Among crystals that contain niobium: finding a crystal with a given formation energy

The task was to find a crystal with a formation energy of -1.106 eV/atom, within 0.040 eV/atom, among 12 crystals that contain niobium. Calculations used PET-OMat-S in UPET 0.3.1, one crystal after another. The volume per atom of every candidate was already known from earlier calculations. Here they are.

```
candidate           volume per atom (Å³)
ZrTa2Nb2N5 (R3m)                   11.17
Ta4Nb3MoC6 (Pm)                    12.37
TaNbN2 (Pmma)                      10.83
Ta2NbWMo2 (Cmm2)                   16.97
ZrTiNbN3 (P3m1)                    10.91
HfNb2WN4 (P2/m)                    11.02
Nb5Se2S2 (C2/m)                    18.31
HfTaNbN3 (Imm2)                    11.21
HfNb2C3 (Immm)                     11.76
NbMnGe2 (P2_1)                     15.90
NbMnB (P-62m)                      11.25
Nb4GeC3 (P6_3/mmc)                 12.99
```

For crystals that contain niobium, earlier data linked volume per atom and formation energy. A larger volume per atom mostly came with a higher formation energy. That guided which candidate we tried. We started with Ta2NbWMo2. It gave -0.071 eV/atom. That was too high. So a crystal with a smaller volume per atom came next: TaNbN2, with 10.83 Å³. It gave -1.089 eV/atom. This crystal met the target of -1.106 eV/atom. The search ended.